### Searching crystals that contain arsenic for a wanted maximum zone-centre phonon frequency without LO shift

The aim is to find, among 9 crystals that contain arsenic, one with a maximum zone-centre phonon frequency without LO shift of 370.0 cm⁻¹, within 5.0 cm⁻¹. We calculate the maximum zone-centre phonon frequency without LO shift for one candidate at a time with LDA in VASP 6.6.1.

The table below lists the mean nearest-neighbour distance of each candidate, as found in earlier calculations.

<table>
<tr><th>candidate</th><th>structure</th><th>mean nearest-neighbour distance (Å)</th></tr>
<tr><td>YAlAsP</td><td>R3m</td><td>2.50</td></tr>
<tr><td>Al2SbAs</td><td>P-4m2</td><td>2.52</td></tr>
<tr><td>Ga4AsP3</td><td>P-4m2</td><td>2.35</td></tr>
<tr><td>MgBe2As2</td><td>P-3m1</td><td>2.36</td></tr>
<tr><td>Al3Sb3As5P</td><td>P3m1</td><td>2.51</td></tr>
<tr><td>Al6As5P</td><td>P3m1</td><td>2.42</td></tr>
<tr><td>B3SbAsP</td><td>P3m1</td><td>2.02</td></tr>
<tr><td>AlGa3SbAs3</td><td>Pmm2</td><td>2.47</td></tr>
<tr><td>GaAlAs2</td><td>Pmc2_1</td><td>2.43</td></tr>
</table>

For crystals that contain arsenic, earlier results point to a rule: a larger mean nearest-neighbour distance usually means a lower maximum zone-centre phonon frequency without LO shift. That guides the choice of candidates.

First up is Al6As5P. Its maximum zone-centre phonon frequency without LO shift comes out at 441.1 cm⁻¹.

Too high. We move to a larger mean nearest-neighbour distance and try YAlAsP (2.50 Å), which gives 358.4 cm⁻¹.

That is too low, so next comes a crystal with a smaller mean nearest-neighbour distance: AlGa3SbAs3, at 2.47 Å. It gives 368.0 cm⁻¹.

With 368.0 cm⁻¹, AlGa3SbAs3 reaches the target. It took three runs.